**Biaxial strain in the (001) plane as a control of the mean nearest-neighbour distance in CsO2 (I4/mmm)**

For CsO2 (I4/mmm), we seek the biaxial strain in the (001) plane giving a mean nearest-neighbour distance of 1.9039 Å, with a tolerance of 0.0006 Å, from SevenNet-l3i5 calculations carried out in SevenNet. Calculations are available only at -2, -1, 0, +1 and +2 %.

The first run, at 0 %, gives 1.9011 Å. A single run leaves the direction open, and the value is below the target. We therefore calculate at +2 % as well and obtain 1.8955 Å.

A straight line through the two most recent points meets the target near -1.0 %. The run at -1 %, the nearest possible setting, yields 1.9043 Å. The target of 1.9039 Å is thus met within the tolerance, and the search stops here.